We look for a crystal among 11 crystals that contain potassium with a minimum direct gap of 2.71 eV. A result within 0.10 eV counts. Each candidate is calculated on its own with HSE06@PBE in GPAW. Before these calculations, the structures had been relaxed with a different method, PBEsol. The following table lists the mean atomic mass of the candidates, which is already known.

\begin{tabular}{lrr}
\hline
candidate & structure & mean atomic mass (u) \\
\hline
KHf2BiO6 & Amm2 & 70.11 \\
CsKMgSe2 & P-4m2 & 70.85 \\
KLiSe & P4/nmm & 41.67 \\
KSn2BiO6 & Amm2 & 58.15 \\
K2InAgF6 & Fm-3m & 41.49 \\
K2BaS2 & P-3m1 & 55.93 \\
K2SiSnCO7 & P2\_1/m & 29.08 \\
KBiO2 & R-3m & 70.02 \\
K3Bi & P6\_3/mmc & 81.57 \\
KY3TeSeS3 & P-6 & 67.62 \\
K2TeI3Br3 & R3m & 91.80 \\
\hline
\end{tabular}

The choice was guided by earlier results for crystals that contain potassium. In that group, those with a higher mean atomic mass mostly have a smaller minimum direct gap.

The search begins with KBiO2. Its minimum direct gap is 2.87 eV.

The value is too high, so the next crystal needs a higher mean atomic mass. We try CsKMgSe2 (70.85 u) and get 2.76 eV.

That matches the target of 2.71 eV within the tolerance. The search ends with this crystal.